Here the goal is a band gap of 1.860 eV for Ge3N4 (P6_3/m), within 0.009 eV, and the setting to vary is strain along [0001] under uniaxial stress. All runs use PBE in VASP 6.6.1. As for the grid, it covers 0, +0.8, +1.6 and +2.4 % and nothing in between, since no other settings could be run.

First try: +1.6 %, which gives 1.772 eV. That is too low, and one run doesn't show which way to go, so the second run is at +2.4 %. It gives 1.693 eV.

Linearly, the last two runs point to about +0.71 %. I used +0.8 %, the nearest setting, and got 1.839 eV. Still short of the target after a step the right way, so the run goes on to 0 %. It gives 1.865 eV. That is within tolerance of the target, so the search stops here.